Which of 12 crystals of three elements has a volume per atom of 26.3 Å³, to within 1.0 Å³? Candidates are calculated one after another with PW91 in SIESTA 5.4.2. For all candidates, the mean atomic mass is available in advance, as shown below.

| candidate | structure | mean atomic mass (u) |
|---|---|---|
| AgTcO4 | I4_1/a | 44.81 |
| Cd2SeS | R-3m | 83.96 |
| CuPd2Sn | P-6m2 | 98.77 |
| Cs5RbBr6 | P2/m | 102.45 |
| MgZnO2 | Cmmm | 30.42 |
| AlIn4Sb5 | I-4 | 109.51 |
| MgSiN2 | R3m | 20.10 |
| Li2SnF6 | P-31m | 27.40 |
| BPC2 | P222_1 | 16.45 |
| SiGe5Sn2 | R3m | 78.58 |
| Rb2HgF4 | I4/mmm | 63.93 |
| Cs2ZrF6 | P-3m1 | 52.34 |

The search is guided by earlier results for crystals of three elements: in these, a higher mean atomic mass is mostly accompanied by a larger volume per atom.

The first candidate is AlIn4Sb5, whose volume per atom comes out as 35.4 Å³. That is too high, so the next candidate has a lower mean atomic mass: SiGe5Sn2, at 78.58 u. It gives 27.0 Å³. This is close enough to the target of 26.3 Å³, and the search concludes with this crystal after two runs.